The hunt through films with (100) faces for a given ionisation energy

To find which of 14 films with (100) faces reaches an ionisation energy of 6.5 eV, to within 0.1 eV, the candidates go through revPBE calculations in SIESTA one at a time. These calculations start from structures that had already been relaxed with PBE.

Each candidate's band gap has been calculated before. The values are as follows.

| candidate | crystal structure | film | band gap (eV) |
|---|---|---|---|
| TaVO5(100) | Pmn2_1 | 7.5 Å | 1.959 |
| SrZrTiPbO6(100) | I-4 | 8.6 Å | 2.537 |
| SiGeO4(100) | Cmmm | 12.3 Å | 2.482 |
| TiWO5(100) | Pmn2_1 | 9.5 Å | 1.160 |
| ZrHfO4(100) | I-4m2 | 4.0 Å | 4.460 |
| Al4GaAs2P3(100) | Imm2 | 4.0 Å | 2.181 |
| ZrO2(100) | Pca2_1 | 5.3 Å | 3.763 |
| ZnSiO3(100) | C2/m | 10.0 Å | 1.699 |
| Zn2CdSeS2(100) | Imm2 | 8.0 Å | 2.205 |
| YSc4N5(100) | C2/m | 14.1 Å | 0.310 |
| SiGeN2O(100) | P2_1 | 9.7 Å | 2.852 |
| HfO2(100) | P4_2/nmc | 7.2 Å | 3.837 |
| Mn2HgS3(100) | Imm2 | 4.1 Å | 0.523 |
| Al2GaAs3(100) | I-4m2 | 4.1 Å | 1.909 |

A pattern from earlier results for films with (100) faces helps here: those whose band gap is larger mostly have an ionisation energy that is higher.

We begin with ZnSiO3(100). Its ionisation energy comes out as 6.2 eV. Since the result is too low, the search turns to TaVO5(100), whose band gap is larger at 1.959 eV. Its result is 6.5 eV. That is close enough to the target to end the search, after two runs, with this crystal.